Lattice parameter c of Si2GeC (P3m1) as a function of share of Si replaced by Ga

Target: lattice parameter c of Si2GeC (P3m1) equal to 6.041 Å (tolerance 0.009 Å). Varied: share of Si replaced by Ga. Method: MACE-MPA-0, MACE. Runs exist for 0, 5.56, 12.5 and 25 % only. Other settings are not covered.

A first calculation at 12.5 % gives 6.099 Å. The result is too high. A second point at 25 % is needed to establish the direction. It gives 6.216 Å. A straight line through the last two runs reaches the target at about 6.3 %. The nearest available setting is 5.56 %, which gives 6.071 Å. From the last two points, a straight line predicts the target at about 1.5 %. Running at 0 %, the nearest available value, gives 6.044 Å. This is within the tolerance, and the search ends.

The following table lists every run described above, in order of execution.

| share replaced (%) | c (Å) |
|---|---|
| 12.5 | 6.099 |
| 25 | 6.216 |
| 5.56 | 6.071 |
| 0 | 6.044 |